Which of 15 sheets that contain sulfur has an electron affinity of 4.910 eV, within 0.060 eV? The electron affinity is calculated for one candidate at a time, with PBE in GPAW. The geometries come from an earlier relaxation with PBEsol.

Earlier calculations give the band gap of each candidate. The table below lists them.

```
candidate    band gap (eV)
HgSbS3                1.28
HfTeS                 0.22
Li3Ga2InS6            2.49
Li3Ga2FeS6            0.27
YSbS3                 1.87
As2S3                 1.97
Zr3HfS12              1.06
Zr2Hf2Se5S3           0.55
ZrHf2TiS8             0.60
TaHgSeS2              1.64
Sc2TeSeS              1.03
NbReS4                1.36
CdBiS2Cl              1.31
AlFeP2S6              0.25
ZrHfS4                1.09
```

Earlier results for sheets that contain sulfur suggest a rule. A larger band gap mostly comes with a smaller electron affinity. Candidates were chosen with this in mind.

The first candidate is YSbS3. Its electron affinity is 4.293 eV. This is too low. A crystal with a smaller band gap is next. This is ZrHfS4, with a band gap of 1.09 eV. It gives 5.251 eV. A linear estimate from the last two results gives a band gap of about 1.37 eV. The closest remaining crystal is NbReS4, at 1.36 eV. Its result is 4.390 eV. The last two results define a straight line. It reaches the target near a band gap of 1.20 eV. HgSbS3, with 1.28 eV, is closest. It yields 4.883 eV. This crystal is the one sought. The search needed four runs in total.